## MoSe2 (P6_3/mmc): ionisation energy against number of layers

The workflow varies the number of layers for MoSe2 (P6_3/mmc). It stops when the calculated ionisation energy is within 0.020 eV of 5.102 eV. All runs use HSE06@PBE in GPAW. PBE+D3(BJ) was used for an earlier relaxation of the crystal structures. Calculations are restricted to the settings 1, 2, 3 and 5 layers.

The starting setting is 1 layer. The calculated value there is 5.445 eV. An extreme setting was used first. Its result is too high. This leaves the settings on one side only. The workflow selects 3 layers from them and obtains 5.097 eV. The result is close enough to the target. The search finishes after two runs.